## Dependence of the density of LaAlO3 (cubic perovskite) on biaxial strain in the (001) plane

A search was made for the biaxial strain in the (001) plane that brought the density of LaAlO3 (cubic perovskite) to 6.355 g/cm³, within 0.009 g/cm³, using calculations with BLYP+D4 in the unnamed plane-wave code. The calculations were restricted to 0, +0.75, +1.5 and +2.25 %, and no other settings were available.

At +0.75 %, the initial calculation yielded 6.420 g/cm³. The current value was too high, and because stretching a crystal usually lowers its density, the search turned to the side this implied. At +1.5 % the result was 6.360 g/cm³. This met the target of 6.355 g/cm³ within the tolerance, and no further runs were made.